Sc4InN5 (R-3m): setting volume per atom by biaxial strain in the (0001) plane

Goal: find the biaxial strain in the (0001) plane at which the volume per atom of Sc4InN5 (R-3m) reaches 11.88 Å³, within 0.03 Å³. Calculations with PBEsol in VASP. Only 0, +1, +2 and +3 % are open for calculation.

The first calculation, at 0 %, returns 11.47 Å³. As stretching a crystal usually gives it more volume, a value that is too low calls for a step toward +1 %. That run gives 11.64 Å³. The last two runs put the target at about +2.4 % on a straight line. The closest setting, +2 %, gives 11.82 Å³. The last step helped but fell short. Going on to +3 % gives 11.99 Å³. +2 % and +3 % are adjacent settings whose results enclose 11.88 Å³. Neither is within tolerance, so the search stops without a match. +2 % is nearer, at 11.82 Å³. By linear interpolation the target would be reached at about +2.4 %.